### BaSrPdO3 (Imm2): the pressure that gives a chosen lattice parameter c

The lattice parameter c of BaSrPdO3 (Imm2) is to be brought to 12.836 Å, within 0.020 Å, by choosing the pressure. The calculations use MACE with MACE-MPA-0. Calculations can be done at 0, 3, 6 and 12 GPa and at no other setting.

Starting at 0 GPa, the result is 13.186 Å.

It is known that pressure usually shortens the lattice parameters. With the current value too high, the search continues at 6 GPa, which yields 12.984 Å.

A straight line through the two latest results crosses the target near 10.4 GPa. The closest available setting is 12 GPa, and it yields 12.838 Å.

With this value the target of 12.836 Å is met, and no further run is needed.